The aim is to find, among 13 phosphorus-doped crystals, a crystal whose substitution energy comes to 6.71 eV within 0.30 eV. The substitution energy of one candidate at a time is calculated with PBE in VASP 6.6.1.

The following table lists the candidates together with their change in volume per atom, which earlier calculations had already provided.

| candidate | crystal structure | defect | change in volume (%) |
|---|---|---|---|
| TaNbO5 | P2/m | P-doped, cell of 28 atoms | 3.96 |
| Mg2SeS | P3m1 | P-doped, cell of 32 atoms | -0.30 |
| ZrTiN2 | R-3m | P-doped, cell of 28 atoms | 4.10 |
| HgSe | P3_221 | P-doped, cell of 24 atoms | -5.32 |
| PtTeSe | P3m1 | P-doped, cell of 27 atoms | -1.19 |
| MgZnO2 | P3m1 | P-doped, cell of 36 atoms | 4.13 |
| NbSiC2 | P6_3mc | P-doped, cell of 32 atoms | 2.96 |
| Cd5HgTe5S | P3m1 | P-doped, cell of 36 atoms | -2.09 |
| Si9Ge | R3m | P-doped, cell of 30 atoms | -0.85 |
| Al2O3 | R-3 | P-doped, cell of 40 atoms | 4.44 |
| TeS3 | Im-3m | P-doped, cell of 32 atoms | -1.59 |
| Cu4SbAs | P4mm | P-doped, cell of 24 atoms | -0.88 |
| Si2SnC3 | Imm2 | P-doped, cell of 30 atoms | 3.52 |

In earlier results for phosphorus-doped crystals, a higher substitution energy mostly appears together with a larger change in volume per atom, and the search used this relation to decide which candidates to calculate.

1. For P-doped PtTeSe, the first crystal tried, the result is 0.36 eV.
2. Since the value lies below the target, the search moves to a larger change in volume per atom and takes P-doped Al2O3 (4.44 %), which yields 8.67 eV.
3. According to a linear estimate based on the last two results, a change in volume per atom of about 3.11 % should meet the target. Of the remaining candidates, P-doped NbSiC2 lies closest at 2.96 %, and the calculation returns -0.18 eV.
4. From a straight line through the previous two points, the target should correspond to a change in volume per atom of about 4.11 %. The candidate nearest to this is P-doped ZrTiN2, with 4.10 %, which gives 3.06 eV.
5. That result is too low, so the next candidate is a crystal with a larger change in volume per atom: P-doped MgZnO2, whose change in volume per atom is 4.13 %. It gives 6.88 eV.

This crystal is therefore the one the search was looking for, found after five runs.